# Electron affinity screening of sheets that contain sulfur against a target value

Among 11 sheets that contain sulfur, one is sought whose electron affinity equals 4.140 eV to within 0.060 eV. Calculations with LDA in Quantum ESPRESSO 7.5 are made for a single candidate at a time. Note on method: the structures were relaxed with r2SCAN+D3(BJ) ahead of, and independently of, the calculations reported here. Earlier calculations give the following values of band gap for the candidates.

```json
[
  {"candidate": "TiZnAs2S8", "form": "2 layers", "band gap (eV)": 0.3},
  {"candidate": "GaS", "form": "turned 180°, S over a hollow", "band gap (eV)": 2.0},
  {"candidate": "ZrS2", "form": "single layer", "band gap (eV)": 1.1},
  {"candidate": "Bi2S3", "form": "parallel, S over a deeper S", "band gap (eV)": 0.7},
  {"candidate": "Hf2TiSe3S3", "form": "single layer", "band gap (eV)": 0.2},
  {"candidate": "WMoTe2S2", "form": "2 layers", "band gap (eV)": 1.1},
  {"candidate": "MoS2", "form": "5 layers", "band gap (eV)": 0.9},
  {"candidate": "InS", "form": "3 layers", "band gap (eV)": 1.0},
  {"candidate": "Mo2TeSe2S", "form": "2 layers", "band gap (eV)": 1.2},
  {"candidate": "WMoSe2S2", "form": "3 layers", "band gap (eV)": 1.0},
  {"candidate": "MoSeS", "form": "single layer", "band gap (eV)": 1.6}
]
```

Previous results show a tendency, within sheets that contain sulfur, for a larger band gap to go with a smaller electron affinity. This informs the order in which candidates are examined.

InS is taken first, and its electron affinity is 5.121 eV. The result lies above the target. The next choice, MoSeS, has a larger band gap of 1.6 eV and gives 4.269 eV. This is too high, so a crystal with a larger band gap comes next: GaS, whose band gap is 2.0 eV. It gives 4.102 eV. The result is within tolerance of the target, which identifies this as the crystal sought.